The share of Ge replaced by Si required for a prescribed band gap in GeO2 (P4_12_12)

Using CP2K at the PBEsol level, I search for the share of Ge replaced by Si that brings the band gap of GeO2 (P4_12_12) to 5.1 eV, with a tolerance of 0.2 eV. Before these calculations, I relaxed the crystal structures with a different method, PBE. For this question I was limited to 0, 25, 50, 75 and 100 %.

I begin at 50 %, where I find 4.1 eV. The value lies below the target. With only one point I cannot tell the direction, so I try 25 % next and obtain 3.5 eV. A straight line through the last two runs reaches the target at about 92 %. The nearest available setting is 100 %, which gives 5.4 eV. I take 75 % next, between 50 % and 100 %, whose results lie on either side of the target. It gives 4.5 eV. I end this search without a suitable setting. The target of 5.1 eV falls between the results of the neighbouring settings 75 % and 100 %, and both lie outside the tolerance. The better of them is 100 %, giving 5.4 eV. A straight-line estimate between them puts the target near 92 %.